**Finding the biaxial strain in the (001) plane that gives TiWO5 (Pmn2_1) the wanted minimum direct gap**

Using PBE in VASP, we search for the biaxial strain in the (001) plane that gives TiWO5 (Pmn2_1) a minimum direct gap of 1.70 eV, within 0.03 eV. Calculations were possible only at -1.6, -0.8, 0, +0.8 and +1.6 %.

At 0 %, the first calculation gives 1.86 eV. This is too high, but a single point does not show the direction, so we make a second run at +0.8 %. The result is 2.00 eV. The straight line through the last two points meets the target at roughly -0.91 %. At -0.8 %, the closest available setting, the result is 1.70 eV. That is close enough to the target of 1.70 eV, and the search stops after three runs.